We want to find the pressure at which the density of Fe2SeS (P-6m2) comes to 7.449 g/cm³, to within 0.010 g/cm³, using PET-OMAD-S calculations in UPET. The available settings are 0, 2, 4 and 6 GPa, and any answer must come from this list.

A first run at 0 GPa yields 7.276 g/cm³.

Our current value was too low. Physics helps here: pressure raises the density. That fixes the side of the next setting, 4 GPa, and the run there gave 7.443 g/cm³.

This lies close enough to the target value of 7.449 g/cm³, so no further runs are needed.